### Which of the crystals with the antifluorite structure has the wanted Fermi velocity

This search looks among 9 crystals with the antifluorite structure for one with a Fermi velocity of 7.47 ×10⁵ m/s, within 0.20 ×10⁵ m/s. Candidates are calculated one by one with HSE06 in the unnamed plane-wave code. We start from known values of the mean nearest-neighbour distance. Earlier calculations give them for all candidates, as listed below.

| candidate | mean nearest-neighbour distance (Å) |
|---|---|
| Cd2Pt | 2.775 |
| In2Pt | 2.773 |
| In2Au | 2.853 |
| Zn2Si | 2.558 |
| Sn2C | 2.725 |
| Al2Co | 2.421 |
| Zn2Sn | 2.777 |
| Zn2Ge | 2.608 |
| Hg2C | 2.590 |

For crystals with the antifluorite structure, earlier results link the mean nearest-neighbour distance and the Fermi velocity. A larger mean nearest-neighbour distance mostly means a higher Fermi velocity. The choice of candidates follows this rule.

For Zn2Ge, the first candidate, the calculated Fermi velocity is 10.61 ×10⁵ m/s. Since the value is too high, we move to a smaller mean nearest-neighbour distance. The candidate is Al2Co (2.421 Å), which gives 7.43 ×10⁵ m/s. This matches the target of 7.47 ×10⁵ m/s. The search stops with this crystal.